Finding the strain along [010] under uniaxial stress that gives CrW2Mo5N8 (Pm) the right volume per atom

The aim here is to find the strain along [010] under uniaxial stress at which the volume per atom of CrW2Mo5N8 (Pm) reaches 10.126 Å³, within 0.005 Å³. Calculations with SevenNet-0 in SevenNet provide the answer. Runs are available at -3, -2, -1 and 0 % and at no other settings.

A first calculation at 0 % yields 10.141 Å³.

So far the result is too high. Physics offers a guide here: stretching a crystal usually gives it more volume. Following that hint, the next run uses -1 % and yields 10.123 Å³. That is within the tolerance, so the search ends there, after two runs.